Finding a crystal with a set band gap among crystals of space group I-42m that contain sulfur

This search covers 13 crystals of space group I-42m that contain sulfur. The target is a band gap of 1.315 eV, with a tolerance of 0.090 eV, and I calculate the candidates singly with LDA in VASP 6.6.1. I start from earlier calculations, which give the mean nearest-neighbour distance for every candidate:

| candidate | mean nearest-neighbour distance (Å) |
|---|---|
| Zn2AlAgS4 | 2.29 |
| Zn2GeS4 | 2.24 |
| GaIn3S4 | 2.52 |
| NaAg2AsS4 | 2.33 |
| ZrZnCu2S4 | 2.28 |
| ZnCu2SiS4 | 2.19 |
| SrLi2GeS4 | 2.36 |
| NaAg2PS4 | 2.24 |
| NaAg2SbS4 | 2.44 |
| TiCu4S4 | 2.26 |
| NaAg2BiS4 | 2.49 |
| Li3PS4 | 2.17 |
| ZnCu2PbS4 | 2.30 |

For crystals of space group I-42m that contain sulfur, the band gap is mostly smaller where the mean nearest-neighbour distance is larger, according to earlier results. This guided my choice.

Starting with ZrZnCu2S4, I get 1.065 eV for the band gap.

The value is too low. So the next pick is Zn2GeS4, whose mean nearest-neighbour distance is smaller, at 2.24 Å. It gives 2.317 eV.

Drawing a straight line through the two latest results suggests a mean nearest-neighbour distance of roughly 2.27 Å. The closest remaining crystal is TiCu4S4, at 2.26 Å, which yields 1.402 eV.

This is the crystal I was looking for, so the search ends after three runs.